**Selecting one of the crystals that contain oxygen by its Debye temperature**

This section searches 15 crystals that contain oxygen for a Debye temperature of 397.41 K, with a tolerance of 10.00 K. The Debye temperature is calculated for each candidate in turn, with PW91 in SIESTA.

For each candidate, the mean atomic mass is already known:

| candidate | mean atomic mass (u) |
|---|---|
| LaO (rock salt) | 77.5 |
| ScInO3 (R3c) | 41.6 |
| TaInO2 (P-6m2) | 81.9 |
| SnO (rock salt) | 67.4 |
| LiNbO3 (R3c) | 29.6 |
| Ba3In2Cl2O5 (I4/mmm) | 66.0 |
| LiNbO3 (R-3) | 29.6 |
| Ag2ReTcO8 (I-4) | 52.2 |
| NaLiNb2O6 (R3) | 31.2 |
| MgO (rock salt) | 20.2 |
| CdO (rock salt) | 64.2 |
| AlInO3 (R3m) | 38.0 |
| BaCaTi2O6 (P4mm) | 36.9 |
| Sr2NbSnO6 (P4/mmm) | 48.3 |
| HfO2 (I4_1/amd) | 70.2 |

For crystals that contain oxygen, earlier results suggest that the Debye temperature is mostly lower where the mean atomic mass is higher. The choice of candidates follows this trend.

The search starts with CdO, whose Debye temperature comes out as 362.94 K.

That is too low, so a crystal with a lower mean atomic mass comes next: Ag2ReTcO8, whose mean atomic mass is 52.2 u. It gives 198.47 K.

Contrary to the rule of thumb, Ag2ReTcO8 took the value further from the target. The mean atomic mass is evidently not the only factor, and the search goes on. Since the value is too low, the search turns to a lower mean atomic mass, choosing LiNbO3 (R3c) (29.6 u). It gives 458.89 K.

A linear estimate places the target at a mean atomic mass of about 34.9 u. The nearest candidate still available is BaCaTi2O6, with 36.9 u, and its result is 392.14 K.

With this result the target is met, and the search among the crystals is complete.